# Finding a target effective hole mass within crystals that contain gallium

Which of 13 crystals that contain gallium has an effective hole mass of 0.268 mₑ, within 0.030 mₑ? The effective hole mass is calculated for one candidate at a time with PBE in Quantum ESPRESSO 7.5. The calculations start from structures that had been relaxed with PBEsol. Earlier calculations provide the minimum direct gap for every candidate. These values are collected below.

| candidate | minimum direct gap (eV) |
|---|---|
| Ga2AsP (P-4m2) | 1.117 |
| AlGaSbAs (R3m) | 0.425 |
| GaAlP2 (P-4m2) | 1.586 |
| GaBP2 (P3m1) | 1.039 |
| GaAgTeSe (Cc) | 0.311 |
| Ga4SeS3 (Pm) | 2.017 |
| AlGaO3 (R-3c) | 3.103 |
| Ga2InBiO6 (P-3m1) | 1.788 |
| AlGaIn2N4 (P3m1) | 0.649 |
| Al2GaN3 (I4/mmm) | 3.504 |
| GaAsP2Se6 (P2_1) | 0.478 |
| Zn3GaInO6 (R3m) | 1.109 |
| GaCuS2 (I-42d) | 0.864 |

Earlier results for crystals that contain gallium show a tendency for the effective hole mass to be larger when the minimum direct gap is larger. This is used to guide the selection.

1. The search begins with GaBP2. Its effective hole mass is 0.325 mₑ.
2. This is too high, so a crystal with a smaller minimum direct gap comes next: GaCuS2, whose minimum direct gap is 0.864 eV. It gives 0.351 mₑ.
3. Contrary to the rule of thumb, GaCuS2 takes the result further from the target. The minimum direct gap evidently does not decide alone, and we continue. Since the result is too high, the next candidate should have a smaller minimum direct gap. We choose AlGaIn2N4, with 0.649 eV, and obtain 0.284 mₑ.

This crystal matches the target of 0.268 mₑ within the tolerance and is the one that was looked for.